Here we search 15 crystals that contain tantalum for a formation energy of 0.6865 eV/atom within 0.1000 eV/atom. We run PBE calculations in the unnamed plane-wave code, one candidate after the other. Before starting, it helps to look at what is already known. The mean nearest-neighbour distance of each candidate has been calculated before and is given below.

| candidate | structure | mean nearest-neighbour distance (Å) |
|---|---|---|
| Ta3WMoC5 | Imm2 | 2.21 |
| TaGe | P6_3/mmc | 2.56 |
| TaBiP4O10 | Pc | 1.68 |
| ZrTa2N3 | I4/mmm | 2.20 |
| TaWCN | Pmm2 | 2.21 |
| Li2TaAsO6 | R3 | 1.90 |
| TaNb2VO10 | Amm2 | 1.82 |
| Ta3Ni4 | R-3 | 2.48 |
| TaNb3AsP3 | Cm | 2.55 |
| TaCo3Rh3W | P-4m2 | 2.61 |
| TaAl3 | I4/mmm | 2.73 |
| Hf2Ta5N7 | C2/m | 2.20 |
| Ta2SiGe4Pb | P-42m | 2.52 |
| ZrHf2TaNbN5 | Imm2 | 2.23 |
| LuTaO4 | P2/c | 1.98 |

We can use what is known about crystals that contain tantalum. In earlier results, those with a larger mean nearest-neighbour distance mostly had a higher formation energy, and we choose the next candidate accordingly. Our first calculation is for Ta3WMoC5, with a result of -0.3326 eV/atom. The result is below the target, so the next candidate should have a larger mean nearest-neighbour distance. We take Ta2SiGe4Pb, whose mean nearest-neighbour distance is 2.52 Å, and get 0.6570 eV/atom. This result agrees with 0.6865 eV/atom within the tolerance, and the search ends with this crystal after two runs.